The search described below seeks the biaxial strain in the (111) plane at which LiZnN (half-Heusler) has a density of 5.055 g/cm³, within 0.020 g/cm³, with every run done with PBEsol in VASP. Runs are available at -1.5, 0, +1.5 and +3 % and at no other settings, which means the setting in question can only be one of these.

A first calculation at 0 % yields 4.997 g/cm³. It is known that stretching a crystal usually lowers its density. With the current value too low, this pointed the search toward −1.5 %, and the run there gave 5.098 g/cm³. The search ended without a setting inside the tolerance. Between the neighbouring settings −1.5 % and 0 %, the results bracket 5.055 g/cm³, yet both miss it by too much. The closest is −1.5 % with 5.098 g/cm³, while linear interpolation places the target near −0.9 %.